**Finding the strain along [0001] under uniaxial stress at which GeTe (R3m) reaches a target volume per atom**

The task is to find the strain along [0001] under uniaxial stress at which GeTe (R3m) has a volume per atom of 26.199 Å³, to within 0.030 Å³. Each run uses PBEsol in GPAW 26.7.0. Runs can only be done at -1.2, 0, +1.2 and +2.4 %. Nothing in between is available.

A first run at 0 % gives a value of 26.039 Å³. The value so far is too low. Since stretching a crystal usually gives it more volume, the next run moves to +2.4 %, which gives 26.404 Å³. Joining the last two results by a straight line gives about +1.1 % for the target. At +1.2 %, the nearest setting, the result is 26.219 Å³. That is close enough to the target of 26.199 Å³, so the search stops here after three runs.

For reference, the runs are collected here in the order in which they were carried out.

\begin{tabular}{lr}
\hline
strain (\%) & volume per atom (Å³) \\
\hline
0 & 26.039 \\
2.4 & 26.404 \\
1.2 & 26.219 \\
\hline
\end{tabular}